### A worked search: maximum atomic spin moment across crystals of four elements

We have 15 crystals of four elements. We want one with a maximum atomic spin moment of 1.69 μB, give or take 0.06 μB. Each candidate is calculated in turn, using optB86b-vdW in VASP 6.6.1. Earlier calculations give the density of states near the Fermi level of each candidate. They are listed below.

<table>
<tr><th>candidate</th><th>structure</th><th>DOS within 0.2 eV of the Fermi level (states/eV per atom)</th></tr>
<tr><td>KVCu3S4</td><td>P-43m</td><td>0.5</td></tr>
<tr><td>NbFeTe2Se2</td><td>P-6m2</td><td>1.0</td></tr>
<tr><td>InCoAgPd</td><td>P3m1</td><td>0.9</td></tr>
<tr><td>NbFeSe2S2</td><td>P-6m2</td><td>0.7</td></tr>
<tr><td>KMnCu3S4</td><td>P-43m</td><td>0.6</td></tr>
<tr><td>CrFeNiCu</td><td>P4mm</td><td>1.0</td></tr>
<tr><td>Mn3GaCo3Sn</td><td>P4mm</td><td>1.1</td></tr>
<tr><td>Ba2AlRuO6</td><td>Fm-3m</td><td>0.3</td></tr>
<tr><td>Mn3GaCo3Ge</td><td>P4mm</td><td>0.9</td></tr>
<tr><td>ZnCrFeNi</td><td>P4mm</td><td>1.4</td></tr>
<tr><td>CoNiPdPt</td><td>Pmmm</td><td>1.4</td></tr>
<tr><td>Ba2RuSnO6</td><td>Fm-3m</td><td>0.5</td></tr>
<tr><td>Ba2TiRuO6</td><td>Fm-3m</td><td>0.3</td></tr>
<tr><td>Mn3GaCo3Pb</td><td>P4mm</td><td>1.1</td></tr>
<tr><td>Ba2RuBO6</td><td>Fm-3m</td><td>0.4</td></tr>
</table>

We can use a trend seen in crystals of four elements. Those with a higher density of states near the Fermi level mostly have a larger maximum atomic spin moment. First up: NbFeSe2S2. We get a maximum atomic spin moment of 1.56 μB. With the result below the target, the search moved to InCoAgPd, whose density of states near the Fermi level is higher at 0.9 states/eV per atom, and obtained 1.37 μB. Against expectation, InCoAgPd moved us away from the target. The density of states near the Fermi level does not settle everything. We continue the search. To bring the value up, the next candidate has a higher density of states near the Fermi level: Mn3GaCo3Sn (1.1 states/eV per atom). The result is 2.67 μB. Since the value exceeds the target, the next candidate should have a lower density of states near the Fermi level. This is NbFeTe2Se2, at 1.0 states/eV per atom, which yields 1.71 μB. This crystal meets the target, 1.69 μB, and we stop after four runs.